The aim is the biaxial strain in the (0001) plane at which NbSi7C8 (P3m1) has a density of 3.801 g/cm³, to within 0.010 g/cm³. Calculations use PBEsol in VASP. Only the settings -1.5, 0, +1.5 and +3 % are available for calculation, and no values in between can be run.

The first run, at 0 %, gives 3.710 g/cm³.

It is known that stretching a crystal usually lowers its density. Because the current value is too low, the next run used -1.5 % and obtained 3.808 g/cm³.

Since the result is within the tolerance, the search ends.

An exact 3.801 g/cm³ would lie at roughly -1.39 %, interpolating between the runs.